For NaS (P6_3/mmc) I look for the biaxial strain in the (0001) plane that brings the effective electron mass to 0.592 mₑ within 0.006 mₑ. The runs are r2SCAN calculations done in VASP. Only the settings 0, +1, +2 and +3 % are open to calculation.

The first run, at 0 %, gives 0.522 mₑ. I began at an extreme setting, and the value came out too low. That leaves the settings on a single side, and of these I take +1 % next. The result is 0.554 mₑ. Drawing a straight line through the two latest results, I expect the target at roughly +2.2 %. The nearest setting I can use is +2 %. It gives 0.595 mₑ. This meets the target of 0.592 mₑ within the tolerance, so no further run is needed.

I list all runs described above in the order in which I made them.

| strain (%) | electron mass (mₑ) |
|---|---|
| 0 | 0.522 |
| 1 | 0.554 |
| 2 | 0.595 |